### Finding the biaxial strain in the (0001) plane that sets the isotopically pure lattice thermal conductivity at 300 K of LiNbO2 (P6_3/mmc)

At what biaxial strain in the (0001) plane does the isotopically pure lattice thermal conductivity at 300 K of LiNbO2 (P6_3/mmc) reach 16 W/(m K), to within 1 W/(m K)? We answer this with calculations using PBEsol in VASP. We are restricted to the settings -1.5, -0.75, 0, +0.75 and +1.5 %, since runs are possible at these and at no others.

The opening run is made at 0 %, and it returns 23 W/(m K). This is too high, and a single run cannot tell us which way to go, so a second run is made at -0.75 %. It gives 27 W/(m K). The straight line through the last pair of points crosses the target at about +1.31 %, so the next run is at +1.5 %, the nearest setting. It yields 16 W/(m K). The target is reached at +1.5 %, where the value is 16 W/(m K), after three runs.